We search 12 sheets that contain sulfur for an electron affinity of 5.9 eV. The tolerance is 0.1 eV. Candidates are calculated one after the other with LDA in Quantum ESPRESSO 7.5. Before these calculations, all structures had been relaxed with PBEsol.

The table lists the band gap of each candidate, taken from earlier calculations.

| candidate | band gap (eV) |
|---|---|
| SnS | 1.23 |
| Pt3TeSe3S2 | 1.35 |
| GeSnSe2S2 | 0.33 |
| Sn2SeS | 0.96 |
| ZrS3 | 0.95 |
| HfS3 | 0.92 |
| GeS | 1.22 |
| HfPtS4 | 1.20 |
| W2MoS6 | 1.85 |
| Hf2TiS6 | 0.46 |
| MoS3 | 0.53 |
| ZrHf2S6 | 1.03 |

Among sheets that contain sulfur, those with a larger band gap mostly have a smaller electron affinity, according to earlier results. The search uses this trend.

1. We start with MoS3. It gives 5.7 eV.
2. Below the target, the search moves to a smaller band gap and takes Hf2TiS6 (0.46 eV). This gives 5.8 eV.

This is the crystal sought. In total, two runs were made.